Using MACE with MACE-MPA-0, candidates among 15 crystals that contain nickel are calculated one by one until one has an elastic constant C11 of 161.07 GPa, within 9.00 GPa. Each candidate already has a calculated volume per atom. These are:

| candidate | volume per atom (Å³) |
|---|---|
| InNiAg (P3m1) | 16.54 |
| In3NiAg (P3m1) | 20.65 |
| Al4NiPtRu2 (P4/mmm) | 13.43 |
| Ni2PdSn (Heusler) | 14.11 |
| NiMo6Se8 (R-3) | 20.28 |
| InFeNiO4 (R3m) | 12.32 |
| Zn2AlNi3 (P4/mmm) | 12.12 |
| InNi6Sn (P-6m2) | 12.96 |
| ScNiP (half-Heusler) | 15.02 |
| MnFe2Ni9 (P-3m1) | 11.24 |
| Al4Ni3Pt (R3) | 13.01 |
| LaNi3B2 (P6/mmm) | 12.04 |
| FeNiGe2O6 (R-3) | 11.38 |
| ErNiRuSi2 (I-4m2) | 15.73 |
| MnCo3Ni3Pt (P-4m2) | 11.80 |

Guide for the choice: in earlier results for crystals that contain nickel, a larger volume per atom mostly comes with a lower elastic constant C11.

Starting with MnCo3Ni3Pt, the elastic constant C11 comes out at 271.74 GPa. The result is above target. Next comes ErNiRuSi2, whose volume per atom is larger at 15.73 Å³, and it gives 219.83 GPa. On a linear estimate, the required volume per atom is about 20.18 Å³. The nearest remaining crystal, NiMo6Se8 with 20.28 Å³, gives 46.88 GPa. Drawing a straight line through the two latest points gives a volume per atom of roughly 17.28 Å³. InNiAg, with 16.54 Å³, is nearest and yields 166.12 GPa. Close enough to 161.07 GPa, so this crystal is the answer. Stopped after four runs.